Using PBEsol in VASP 6.6.1, we will search for the biaxial strain in the (10-10) plane at which the density of In3Ni2Au2Sn3 (P3m1) comes to 9.884 g/cm³, allowing a deviation of 0.010 g/cm³. In this tutorial, the only settings we can run are -0.8, 0, +0.8 and +1.6 %.

The first calculation, at 0 %, gives 9.820 g/cm³. So far the value is too low. Since stretching a crystal usually lowers its density, the next setting should lie on the side this points to, so we try -0.8 %. It gives 9.889 g/cm³. With 9.889 g/cm³ at -0.8 %, we have reached the target. The search took two runs.